Determination of the pressure giving a set entropy at 298 K for MgS (rock salt)

Task: find the pressure at which MgS (rock salt) has an entropy at 298 K of 24.38 J/(K·mol of atoms) (tolerance 0.40 J/(K·mol of atoms)). Method: PBEsol, in VASP. Given: calculations can be carried out at 0, 5, 10 and 15 GPa and at no intermediate or further setting.

Starting at 0 GPa: 25.26 J/(K·mol of atoms). Since the first run already sat at an end of the range and came out too high, every remaining candidate lies on one side of it. Next: 10 GPa. Result: 21.86 J/(K·mol of atoms). Since the target falls between the results at 0 GPa and 10 GPa, the next run is at 5 GPa, which lies between them. Result: 23.30 J/(K·mol of atoms). Between 0 GPa and 5 GPa there is no further setting, and the target of 24.38 J/(K·mol of atoms) lies between their results. Neither result is within the tolerance. The best available is 0 GPa, which gives 25.26 J/(K·mol of atoms). Interpolating linearly gives an estimate of about 2.2 GPa for the target.